# Search over biaxial strain in its plane for a chosen minimum direct gap of GaInS2 (single layer)

The task is to find the biaxial strain in its plane at which GaInS2 (single layer) has a minimum direct gap of 3.341 eV, to within 0.020 eV. I use HSE06@PBE in GPAW 26.7.0 for the runs. I took the structures from an earlier relaxation with PBEsol. Runs are possible at -3, -1.5, 0, +1.5 and +3 %, and at no settings outside this list.

I start at 0 %, which gives 3.090 eV. That is too low, and one run does not tell me which way to go, so I make a second run at -3 %. It gives 3.376 eV. Since the target falls between the values at -3 % and 0 %, I try -1.5 % next and get 3.336 eV. The search is complete after three runs, as the result falls within the tolerance.

The following table gives the complete sequence of runs, in the order I ran them.

| strain (%) | minimum direct gap (eV) |
|---|---|
| 0 | 3.090 |
| -3 | 3.376 |
| -1.5 | 3.336 |